The task: find the share of Se replaced by S at which PbSe (rock salt) has a maximum zone-centre vibration frequency of 112.54 cm⁻¹, to within 1.00 cm⁻¹. We compute with PBEsol in VASP 6.6.1. Only 0, 25, 50, 75 and 100 % are available as settings for the runs.

The search begins at 25 %, which gives 97.58 cm⁻¹.

The value is too low. A single run cannot show the direction, so a second run at 75 % follows and gives 112.04 cm⁻¹. We accept this result, since it falls within the tolerance around the target 112.54 cm⁻¹. The search ends after two runs.